Identification of a crystal with a specified minimum direct gap among sheets that contain tellurium

It is asked which of 9 sheets that contain tellurium has a minimum direct gap of 0.368 eV, within 0.020 eV. The minimum direct gap is calculated with rev-vdW-DF2 in CP2K for one candidate at a time. For each candidate, the mean nearest-neighbour distance has already been calculated. The values are given below.

| candidate | form | mean nearest-neighbour distance (Å) |
|---|---|---|
| Bi2TeSe2 | 3 layers | 3.00 |
| WTeSe | 4 layers | 2.63 |
| WTeS | single layer | 2.54 |
| SnSb2Te4 | 2 layers | 3.11 |
| WMoTe3S | 2 layers | 2.59 |
| GaInTeSe | single layer | 2.66 |
| In2BiSbTe3Se3 | single layer | 2.81 |
| HfPt3Te4Se4 | single layer | 2.63 |
| W2Te3S | 2 layers | 2.58 |

The selection makes use of the observation, from earlier results for sheets that contain tellurium, that a larger mean nearest-neighbour distance is mostly accompanied by a smaller minimum direct gap. The first candidate is WTeS, for which a minimum direct gap of 1.601 eV is obtained. To lower the result, a crystal with a larger mean nearest-neighbour distance is required, and SnSb2Te4, with 3.11 Å, is selected. It gives 0.379 eV. This crystal meets the target of 0.368 eV within the tolerance and is thus the one that was sought. The search required two runs.